Using r2SCAN in VASP 6.6.1, I searched for the share of Zn replaced by Mg at which Zn2SiGeN4 (P2_1) has a mean nearest-neighbour distance of 1.8438 Å, with a tolerance of 0.0002 Å. Only a fixed set of settings was available for the calculations, namely 0, 25, 50, 75 and 100 %, so the answer has to be one of these.

The search began with a run at 0 %, giving 1.8403 Å. The first run used the setting at one end of the available range, and the value it gave was too low. This meant that only the settings on one side of it were left to try, so the next run used 50 %, which gave 1.8443 Å. Since the target falls between the values at 0 % and 50 %, I tried 25 %, which lies between them, and it gives 1.8432 Å. No setting gave a result within the tolerance. The target of 1.8438 Å lies between the results for 25 % and 50 %, which are neighbouring settings, but neither is close enough. The nearer of the two is 50 %, with 1.8443 Å, and a straight line between the two results reaches the target at about 39 %.